This section searches for the biaxial strain in the (111) plane that gives Mg2OsH6 (Fm-3m) a minimum direct gap of 4.65 eV, with a tolerance of 0.01 eV. All runs use HSE06@PBE, as implemented in GPAW. The structures used here had been relaxed with PBEsol in a previous step. Calculations are available only at -1.5, 0, +1.5 and +3 %.

A first calculation at +1.5 % gives 4.58 eV.

This falls short of the target. A second run at -1.5 % is needed to find the direction, and it gives 4.65 eV.

This meets the target of 4.65 eV within the tolerance, and no further runs are needed.